**Target volume per atom for Hf2Ti3N5 (R-3m): search over the biaxial strain in the (0001) plane**

This page records a search for the biaxial strain in the (0001) plane that gives Hf2Ti3N5 (R-3m) a volume per atom of 10.477 Å³, within 0.020 Å³. All runs were made with PBE in VASP 6.6.1. Only the settings -1, 0, +1 and +2 % can be used for the runs.

The search is started at +2 %, where 10.751 Å³ results. It is known that stretching a crystal usually gives it more volume. With the current value too high, the search was therefore moved to +1 %, which gave 10.620 Å³. The linear estimate from the last two runs is about -0.1 %. At 0 %, the closest setting available, 10.490 Å³ is obtained. Since the tolerance is satisfied, the search stops at this point, after three runs.

The runs described in this section are listed below in chronological order.

| strain (%) | volume per atom (Å³) |
|---|---|
| 2 | 10.751 |
| 1 | 10.620 |
| 0 | 10.490 |